## Finding the share of In replaced by Ga that gives InN (wurtzite) a chosen density

At which share of In replaced by Ga does the density of InN (wurtzite) reach 6.340 g/cm³, to within 0.040 g/cm³? We answer this with r2SCAN calculations in VASP. Keep in mind that runs can be done only at 0, 25, 50, 75 and 100 %.

The search begins with a run at 100 %, which gives 6.079 g/cm³.

Starting from an extreme setting gave a value that is too low. That leaves settings on one side only, and the next run, with 75 %, gives 6.343 g/cm³.

This meets the target of 6.340 g/cm³ within the tolerance, so no further runs are needed. In total the search took two runs.

Interpolation between the runs gives about 75.3 % for exactly 6.340 g/cm³.